Our search covers 10 crystals of space group P4/mmm. The target is a mean nearest-neighbour distance of 2.485 Å with a tolerance of 0.030 Å. Each step is one calculation with WC in SIESTA 5.4.2.

Each candidate comes with a known mean atomic mass, as listed here.

| candidate | mean atomic mass (u) |
|---|---|
| CaFeO2 | 31.98 |
| Zn2TeSe | 84.33 |
| TiMnPb2O6 | 61.32 |
| Cs2CuSbBr6 | 93.05 |
| Mg2ZrHfO6 | 41.43 |
| Ta3Al5W2 | 104.54 |
| ZnNiCu2 | 62.79 |
| Rb2AgSbI6 | 116.20 |
| Fe3NiPt2 | 102.73 |
| Cs2ScCuBr6 | 85.37 |

A trend from earlier results guides the choice. Among crystals of space group P4/mmm, those whose mean atomic mass is higher mostly have a mean nearest-neighbour distance that is larger.

We start the search with TiMnPb2O6 and obtain 2.078 Å. The result falls short of the target. So we look for a higher mean atomic mass and take Cs2CuSbBr6, with 93.05 u. Its result is 2.880 Å. A linear estimate from the last two results points to a mean atomic mass of about 77.42 u. Among the remaining crystals, Zn2TeSe is closest at 84.33 u, and it yields 2.760 Å. Drawing a straight line through the last two results, we expect the target near a mean atomic mass of 64.35 u. The closest remaining candidate is ZnNiCu2 at 62.79 u, and it gives 2.501 Å. This crystal meets the target of 2.485 Å. The search took four runs.